For GaAlSb2 (Cm), find the strain along [100] under uniaxial stress that gives a mean nearest-neighbour distance of 2.658 Å, to within 0.001 Å. You compute each setting with PBEsol in VASP. Only the settings 0, +1.2, +2.4 and +3.6 % are available for runs.

A first calculation at +3.6 % gives 2.664 Å. The current value is too high. From physics we know that stretching a crystal usually moves its atoms apart, so +2.4 % is the sensible next choice. It yields 2.661 Å. A straight line through the two latest points meets the target at roughly +1.2 %. At +1.2 %, the nearest setting, the result is 2.658 Å. The value is within the tolerance, and the search ends after three runs.